The aim is to find the pressure at which Ru (hcp) has a lattice parameter a of 2.697 Å to within 0.001 Å, using PBE in Quantum ESPRESSO. We can carry out calculations at 0, 2, 4, 6 and 8 GPa, and at no other settings.

Starting at 6 GPa, we obtain 2.702 Å. The current value is too high. As pressure usually shortens the lattice parameters, 8 GPa is the sensible next step, and it gives 2.697 Å. Close enough to 2.697 Å, so the search is complete.